This workflow looks for the biaxial strain in the (001) plane that brings the mean nearest-neighbour distance of HfTi5N6 (P2/m) to 2.084 Å, with a tolerance of 0.001 Å. The calculations use PBEsol in VASP. Calculations are possible at -3.6, -2.4, -1.2 and 0 %. Settings in between these values are not covered.

The first run, at 0 %, gives 2.103 Å. Because stretching a crystal usually moves its atoms apart, and the value so far is too high, the workflow moves to −1.2 %. This run gives 2.093 Å.

From the last two runs, a linear estimate puts the target at about −2.3 %. The run is made at −2.4 %, the nearest available setting, and gives 2.084 Å. With this result inside the tolerance, the workflow stops, having used three runs in total.